## Setting the minimum direct gap of Zn2CdHgS4 (P3m1) by thickness of a film with (11-20) faces

Calculations with PBE in Quantum ESPRESSO 7.5 determine at which thickness of a film with (11-20) faces the minimum direct gap of Zn2CdHgS4 (P3m1) reaches 2.1 eV, to within 0.1 eV. No setting other than 4, 6, 8 and 10 Å can be run.

Run one, at 10 Å: 1.5 eV. Starting from an end of the range gave a value that was too low. All remaining settings lie on one side, and 8 Å is next. The result is 1.6 eV. Right direction, not far enough. The run at 6 Å gives 1.9 eV. That moved toward the target but fell short, so the search continues to 4 Å, which gives 2.1 eV. Result: 4 Å, giving 2.1 eV, which meets the target after four runs.